Task: find which of 9 crystals of space group R-3m that contain nitrogen has a Debye temperature of 631.9 K, within 7.0 K. Debye temperature is calculated one candidate at a time with PET-OMat-S in UPET. The candidates, with their known mean atomic mass:

| candidate | mean atomic mass (u) |
|---|---|
| RuMoN2 | 56.26 |
| SiGe5N8 | 35.95 |
| HfTi2V2N5 | 44.61 |
| ZrNb6N7 | 53.34 |
| MgSnN2 | 42.76 |
| HfNb6N7 | 59.57 |
| ZrMoN2 | 53.80 |
| InAlN2 | 42.45 |
| TiNb6N7 | 50.24 |

Earlier results for crystals of space group R-3m that contain nitrogen mostly pair a higher mean atomic mass with a lower Debye temperature. The next candidate is chosen on that basis.

1. The search starts with RuMoN2: Debye temperature is 506.2 K.
2. The result is below target. Next is TiNb6N7, with a lower mean atomic mass of 50.24 u, giving 493.3 K.
3. TiNb6N7 shifted the value the wrong way. Mean atomic mass does not account for everything here. To raise the value, InAlN2 (mean atomic mass 42.45 u, so lower) is tried: 635.2 K.

The result lies within the tolerance, so the search stops at this crystal.